A search over crystals that contain magnesium for a chosen shear modulus

In this exercise we look among 12 crystals that contain magnesium for one with a shear modulus of 79 GPa, within 3 GPa. The shear modulus is calculated for one candidate at a time with SevenNet-l3i5+D3(BJ) in SevenNet 0.13.0. From earlier calculations we know the formation energy of each candidate, and these values are collected in the table that follows.

```
candidate	structure	formation energy (eV/atom)
MgZnSe2	P3m1	-0.9259
MgSiO3	R3c	-2.7151
MgHgSe2	P6_3mc	-0.6659
Mg3ZnSi2Sn2O12	P1	-2.2872
Mg3Bi2S2Cl8	C2/m	-1.2848
MgSn5O6	Pmm2	-1.5098
MgCdTe2	I-42d	-0.5856
Mg3Cd3Se2S4	Cm	-1.0105
Mg2CdHg2S5	I-4m2	-0.8104
Mg4Ti2SiGeO12	R3	-2.7394
MgHfTiO5	C2/m	-3.1849
MgZn4CdO6	Cm	-1.5747
```

The choice of candidates is guided by earlier results for crystals that contain magnesium, in which a higher formation energy mostly comes with a lower shear modulus.

The first candidate is Mg3Bi2S2Cl8, and the calculation gives 11 GPa.

Since we are below the target, the next candidate should have a lower formation energy. We choose MgSiO3, whose formation energy is -2.7151 eV/atom, and get 125 GPa.

A straight line through the last two results puts the target at a formation energy of about -2.1380 eV/atom. Nearest remaining: Mg3ZnSi2Sn2O12 (-2.2872 eV/atom), which gives 46 GPa.

No untried candidate has a formation energy between -2.7151 eV/atom and -2.2872 eV/atom, which is the range that the results so far and the guiding rule point to for the crystal we are after. The search for a crystal meeting the target of 79 GPa therefore finishes after three runs without a match, and the best result remains that of Mg3ZnSi2Sn2O12, at 46 GPa.